The question for Co3Pd2Si3Ge2 (Cmmm) is this: at which pressure does its lattice parameter a come to 3.8277 Å, within 0.0050 Å? Calculations with PBEsol in the unnamed code will tell us. The calculations, however, can be carried out only at 0, 2, 4 and 8 GPa, so any answer has to come from among these settings.

We begin at 0 GPa, where the calculation yields 3.7946 Å.

The first run was made at one end of the range of settings, and its value came out too low. Only settings on one side of it are left to try, so we turn next to 4 GPa, which gives 3.8434 Å.

If we draw a straight line through the last two results, it meets the target at roughly 2.7 GPa. We therefore run at 2 GPa, the closest setting available, and obtain 3.8308 Å.

Since this is within the tolerance of the target, the search ends at this point.